Adjusting pressure to reach a set lattice parameter c for Al2O3 (R-3c)

For Al2O3 (R-3c), the pressure giving a lattice parameter c of 12.979 Å within 0.005 Å is sought by calculation (rigid-ion Morse, LAMMPS 22 Jul 2025). Settings that can be run are limited to 0, 2, 4 and 6 GPa.

The first calculation, at 0 GPa, yields 13.012 Å. So far the value is too high. The next run uses 4 GPa, chosen because pressure usually shortens the lattice parameters. It gives 12.947 Å.

From a linear estimate through the last two points, the target lies at about 2.0 GPa. The nearest setting available is 2 GPa, which gives 12.979 Å. The target was 12.979 Å, and this result is within tolerance. Done.